Selection of a crystal with a required minimum direct gap from crystals that contain sulfur

Which of 14 crystals that contain sulfur has a minimum direct gap of 2.435 eV, to within 0.080 eV? Candidates are calculated one after another with HSE06 in the unnamed code. The structural parameters on which these values rest were obtained in an earlier relaxation with r2SCAN. Each candidate is listed below with its previously known mean atomic mass.

| candidate | structure | mean atomic mass (u) |
|---|---|---|
| ZrS2 | Pca2_1 | 51.8 |
| Cd4PbS5 | C2/m | 81.7 |
| Be4S3O | P-43m | 18.5 |
| AlCuS2 | P6_3/mmc | 38.7 |
| BeAu2SnS4 | I-4 | 81.2 |
| ZnAu2GeS4 | I-42m | 82.5 |
| Al2CuAuS4 | I-4 | 55.3 |
| AlPSe2S2 | C2 | 46.7 |
| Cu2GePbS4 | I-4 | 66.9 |
| Zn5Se4S | R3m | 67.5 |
| Zn3TeSeS | Imm2 | 72.5 |
| ZnHg2TeS2 | Imm2 | 109.7 |
| Pb3Se2S | C2/m | 135.3 |
| HfSF2 | P4/mmm | 62.1 |

Earlier results for crystals that contain sulfur show that those with a higher mean atomic mass mostly have a smaller minimum direct gap. This trend guides the choice of the next candidate.

1. The first candidate is HfSF2, whose minimum direct gap comes out as 2.623 eV.
2. Too high, so Zn5Se4S is tried next, with a higher mean atomic mass of 67.5 u. Its result is 2.470 eV.

The result is within the tolerance, and the search ends with this crystal.